The aim is to find the share of B replaced by Al at which BN (single layer) has a mean nearest-neighbour distance of 1.52 Å, within 0.02 Å. The runs were made with PET-MAD-S 1.6 in UPET 0.3.1. The choice is limited to 0, 33.3, 66.7 and 100 %, since these are the only settings at which runs can be made.

The search starts at 66.7 %, with a result of 1.57 Å. This is too high. With only one run, the direction is not yet known, so a second run is made at 33.3 %. It gives 1.51 Å. The target, 1.52 Å, is reached within the tolerance, so the search ends.